The question here is which of 8 crystals of space group R-3m that contain germanium reaches a density of states near the Fermi level of 1.1 states/eV per atom, within 0.1 states/eV per atom. Candidates are calculated one after the other with LDA, using VASP.

Each candidate's mean atomic mass was available from the start and is listed below.

```
candidate   mean atomic mass (u)
Ru6GeAs                     94.2
Ru6SiGe                     88.4
CdGeN2                      53.3
GeSn                        95.7
CoNiSi2Ge2                  53.2
CoNiGe4                     68.0
GeP                         51.8
Ru6GeSn                     99.7
```

Earlier results for crystals of space group R-3m that contain germanium show that those with a higher mean atomic mass mostly have a higher density of states near the Fermi level. This guides the choice of candidates.

CoNiSi2Ge2 is calculated first, with a result of 0.2 states/eV per atom. Too low, so the next choice is Ru6SiGe, whose mean atomic mass is higher (88.4 u). The result is 1.1 states/eV per atom. This crystal meets the target of 1.1 states/eV per atom, which ends the search.